Among 14 crystals that contain nickel, I looked for one with a bulk modulus of 152.65 GPa, give or take 4.00 GPa. Each candidate was calculated separately with PET-OMat-S in UPET. The table below lists the volume per atom of each candidate, as known from earlier calculations.

| candidate | volume per atom (Å³) |
|---|---|
| Co2NiPt (Cmmm) | 12.273 |
| FeNi6Pd (P4/mmm) | 11.495 |
| InCoNi (P6_3/mmc) | 14.024 |
| AlCoNiIr (Pmmm) | 12.386 |
| CoNiSn2 (P4/mmm) | 15.955 |
| La2Ni4Si3Ge (Amm2) | 16.634 |
| Al4CoNiCu2 (P4/mmm) | 12.503 |
| Co6NiPt (P-6m2) | 11.510 |
| Ni3Cu3Sn2 (Pmm2) | 13.575 |
| Hf2NiRu (Immm) | 16.601 |
| Al4NiCuRhRu (Pm) | 13.129 |
| Ni2AsP (P-6m2) | 13.434 |
| Ni3PdPt4 (P4mm) | 13.875 |
| FeCoNi4B6 (Cm) | 7.954 |

Among crystals that contain nickel, the earlier data show volume per atom and bulk modulus mostly moving in opposite directions: a larger volume per atom usually means a lower bulk modulus. The choice of candidates follows that.

The first calculation is for AlCoNiIr. It gives 202.59 GPa. That's above the target. Next is CoNiSn2, whose volume per atom is larger at 15.955 Å³, and it gives 104.77 GPa. A straight line through the last two results puts the target at a volume per atom of about 14.208 Å³. Of the candidates left, InCoNi is closest (14.024 Å³), and it gives 134.68 GPa. A straight-line fit to the last two points suggests a volume per atom of about 12.864 Å³. That makes Al4NiCuRhRu (13.129 Å³) the best remaining pick, and it comes out at 161.89 GPa. From the last two results, a linear estimate gives a volume per atom of about 13.433 Å³. Of the remaining crystals, Ni2AsP is nearest with 13.434 Å³. Its result is 149.85 GPa. This one meets the target of 152.65 GPa, so the search ends here after five runs.